**Finding the biaxial strain in the (010) plane that gives Hf2TiN3 (Immm) a target strain normal to the plane**

Which biaxial strain in the (010) plane brings the strain normal to the plane of Hf2TiN3 (Immm) to −0.4 % within 0.1 %? PET-MAD-S 1.6 runs in UPET 0.3.1 decide it. Choice of setting is restricted to -3, -1.5, +1.5 and +3 %.

Start at −3 %, giving 1.0 %. Value too high. Because a crystal that is stretched in a plane usually gets thinner across it, the search moves to +1.5 %. Result: −0.5 %. This is within tolerance, and the search ends after two runs.